For Al5As2PN2 (R3m), we look for the strain along [0001] under uniaxial stress at which the volume per atom comes to 16.752 Å³, within 0.010 Å³. Each run is a calculation with PET-OMAD-S in UPET 0.3.1. Calculations are available only at the following settings: -2.4, -1.6, -0.8 and 0 %.

The search begins at 0 %, where the result is 16.877 Å³.

The value so far is too high. Since stretching a crystal usually gives it more volume, the next setting should lie on the side this indicates, so we try -1.6 %. It gives 16.775 Å³.

The last step went the right way but not far enough, so the next run is at -2.4 %, further on. It gives 16.726 Å³.

Since -2.4 % and -1.6 % are adjacent settings and their results bracket 16.752 Å³ without either being close enough, no setting satisfies the target. The best we can do is -1.6 %, which gives 16.775 Å³. A straight line through the two results crosses the target near -1.98 %.